### Searching crystals of 5 elements for a target band gap

The search covers 16 crystals of 5 elements and seeks a band gap of 1.2 eV, within 0.2 eV, using PBEsol in Quantum ESPRESSO for one candidate after another.

The following table gives the formation energy of each candidate from earlier calculations.

| candidate | formation energy (eV/atom) |
|---|---|
| MgZnCd2As2I2 (Pm) | -0.3513 |
| Cs3Zr3Cu2AuN6 (C222) | -0.5533 |
| NaLiTaNbS6 (R3) | -1.0346 |
| SrCaTaGaO6 (I-4) | -2.8550 |
| Na2ScH4ClO4 (P4/nmm) | -1.7661 |
| BaSr2Sn4PbO12 (P4/mmm) | -2.0771 |
| K2Li8TaNbO10 (P1) | -2.3134 |
| AlGaIn2Cd2O8 (R3m) | -1.7521 |
| MgCd2Cu2HgO6 (Cm) | -0.9058 |
| CdSn2Pb3Te4Se2 (Cmmm) | -0.3436 |
| YAl2Ga4InN8 (Pm) | -0.7781 |
| CaLiMg3B3N6 (R-3m) | -0.9530 |
| Al2In3BSb3P3 (P31m) | -0.0856 |
| LaYTaNbO8 (P2) | -3.2821 |
| SrCaZrHfO6 (F-43m) | -3.3300 |
| Al5GaSbAs3P2 (Cm) | -0.3670 |

For crystals of 5 elements, earlier results link a higher formation energy to a smaller band gap in most cases. The choice of the next candidate follows this trend.

Starting with SrCaZrHfO6, the search obtains 3.5 eV.

Too high. A candidate with a higher formation energy follows, namely Na2ScH4ClO4 at -1.7661 eV/atom, and yields 4.5 eV.

Na2ScH4ClO4 moves the result away from the target, which shows that the formation energy alone does not decide the outcome. Since the value lies above the target, the search picks Al2In3BSb3P3, whose formation energy of -0.0856 eV/atom is higher. It gives 0.3 eV.

A straight line through the last two results reaches the target at a formation energy near -0.4457 eV/atom. Nearest among those left is Al5GaSbAs3P2 (-0.3670 eV/atom), with a result of 0.9 eV.

The last two results, joined by a straight line, point to a formation energy of about -0.5077 eV/atom. Cs3Zr3Cu2AuN6 (-0.5533 eV/atom) lies nearest and gives 0.2 eV.

With Cs3Zr3Cu2AuN6, the result drifts away from the target, so the rule based on the formation energy does not hold here. Since the value lies below the target, the search picks NaLiTaNbS6, whose formation energy of -1.0346 eV/atom is lower. It gives 1.2 eV.

This crystal meets the target of 1.2 eV, so no further candidate follows.